**The biaxial strain in the (0001) plane required for a given Fermi velocity of PtRu (R-3m)**

Calculations with LDA (VWN) in FLEUR MaX-R8.1 are used to find the biaxial strain in the (0001) plane at which the Fermi velocity of PtRu (R-3m) comes to 4.405 ×10⁵ m/s, allowing a deviation of 0.008 ×10⁵ m/s. Before these calculations, the structures were relaxed with a different method, r2SCAN. Calculations can be performed only at the following settings: -0.5, 0, +0.5 and +1 %.

Starting at 0 %, one obtains 4.338 ×10⁵ m/s.

As the result is too low and its dependence on the setting is not yet known, a second run is carried out at +1 %. The value obtained is 4.421 ×10⁵ m/s.

The target is bracketed by the runs at 0 % and +1 %. A run at the intermediate setting +0.5 % yields 4.382 ×10⁵ m/s.

The target of 4.405 ×10⁵ m/s lies between the results for the neighbouring settings +0.5 % and +1 %, but neither result is within the tolerance. The closer of the two is +1 %, with 4.421 ×10⁵ m/s. A straight line between the two results reaches the target at about +0.79 %.

All runs discussed in this entry are summarised in the table below, in chronological order.

```
strain (%)  mean Fermi velocity (×10⁵ m/s)
0                                    4.338
1                                    4.421
0.5                                  4.382
```